# Which of the crystals that contain sulfur has the minimum direct gap we are after?

Which of 10 crystals that contain sulfur has a minimum direct gap of 0.99 eV, within 0.04 eV? To find out, we calculate the minimum direct gap with revTPSS in VASP, one candidate at a time.

Previous calculations provide a starting point: the formation energy of each candidate, shown here.

```
candidate  structure  formation energy (eV/atom)
Sc2CdS4       spinel                       -1.61
Na3NbS4        I-43m                       -1.12
NaLiS2      P6_3/mmc                       -0.95
La2CdS4       spinel                       -1.65
VCu3S4         P-43m                       -0.50
WS3           P4/ncc                       -0.21
Na3AsS4        I-43m                       -0.82
CdPbSeS          R3m                       -0.53
SrCaTeS          R3m                       -1.99
GePbTeS          R3m                       -0.29
```

Previous results give us a rule of thumb for crystals that contain sulfur. When their formation energy is higher, their minimum direct gap is mostly smaller, and this guides the choice.

We start with Sc2CdS4, which comes out at 1.06 eV. That is too high, so the next pick has a higher formation energy: Na3NbS4, at -1.12 eV/atom. It gives 1.91 eV. So Na3NbS4 went the wrong way. The rule of thumb does not always hold, and the formation energy is only part of the picture. Since the value is too high, we pick WS3, whose formation energy is higher at -0.21 eV/atom. The calculation gives 0.97 eV. This crystal fits the target of 0.99 eV, and the search ends here.